We search among 10 crystals that contain cadmium for one with a Young's modulus of 54.85 GPa within 3.00 GPa, computing one candidate at a time with SevenNet-l3i5 in SevenNet. We take the formation energy of each candidate from earlier calculations and collect it in the table below.

| candidate | structure | formation energy (eV/atom) |
|---|---|---|
| MgZnCd4N4 | P4/mmm | 0.3997 |
| MgAl4CdO8 | F-43m | -2.6914 |
| Zn2In2CdO6 | R3m | -1.3637 |
| TiCd2SnO6 | R3 | -1.8241 |
| MgZnCdS3 | Cmc2_1 | -0.9429 |
| MgZnCd4O6 | Cm | -1.3494 |
| ZnCdNiSn | P3m1 | -0.0688 |
| MgCd2Hg3O6 | Cm | -0.8394 |
| ZnCd4O5 | R-3m | -1.0509 |
| Sr4MgCdSi4O14 | P-4 | -2.8384 |

Among crystals that contain cadmium, a higher formation energy has mostly gone together with a lower Young's modulus in earlier results, and the search makes use of this.

1. We begin with MgCd2Hg3O6 and find 40.67 GPa.
2. This is too low, so we take a crystal with a lower formation energy next: ZnCd4O5, whose formation energy is -1.0509 eV/atom. It gives 103.39 GPa.
3. The last two results define a line that meets the target at a formation energy of roughly -0.8872 eV/atom. We choose MgZnCdS3, with -0.9429 eV/atom, and get 53.08 GPa.

This crystal is the one the search looks for, and the search ends after three runs.